Finding the biaxial strain in the (0001) plane that gives Cd2SeS (R3m) a chosen volume per atom

The aim is to find the biaxial strain in the (0001) plane that gives Cd2SeS (R3m) a volume per atom of 28.41 Å³, to within 0.02 Å³. Runs with PBE in VASP settle the question. Runs are available only at the following settings: 0, +0.5, +1 and +1.5 %.

The first run, at 0 %, gives 27.91 Å³. So far the result is too low. It is known that stretching a crystal usually gives it more volume, which points the search toward +1 %. That run gives 28.24 Å³. The last two runs, joined by a straight line, give an estimate of about +1.52 %. The next run therefore goes to +1.5 %, the nearest available setting, giving 28.40 Å³. That falls within the tolerance, which completes the search in three runs.